At what biaxial strain in the (111) plane does the mean nearest-neighbour distance of Nb3Sb (Pm-3n) come to 2.7508 Å, within 0.0020 Å? This is answered by calculations with PET-OMat-S, carried out in UPET. The data set contains runs for -2, -1, 0, +1 and +2 %, and for no other settings.

At 0 %, the first calculation gives 2.7380 Å. Because stretching a crystal usually moves its atoms apart, a value that is too low tells us which side to search next. The next setting is +2 %, with a result of 2.7520 Å. The result is within the tolerance, so the search stops here.